Finding a target band gap for BiSCl (Pnma) by varying the biaxial strain in the (001) plane

Our question is simple to state: what biaxial strain in the (001) plane brings the band gap of BiSCl (Pnma) to 3.054 eV, to within 0.008 eV? Calculations with PBE0@PBE in GPAW will tell us. The geometry of each crystal comes from an earlier relaxation with PBE+D3(BJ), a separate method. Runs are available at -1.5, 0, +1.5 and +3 % and at no other settings.

A first calculation at 0 % yields 3.118 eV. Since the value is too high and one run gives no direction, we probe at -1.5 %. This gives 3.182 eV.

From a linear estimate through the last two runs we get about +1.5 %, so we run at the nearest available setting, +1.5 %. It gives 3.053 eV. At +1.5 % we get 3.053 eV, which meets the target. The search needed three runs.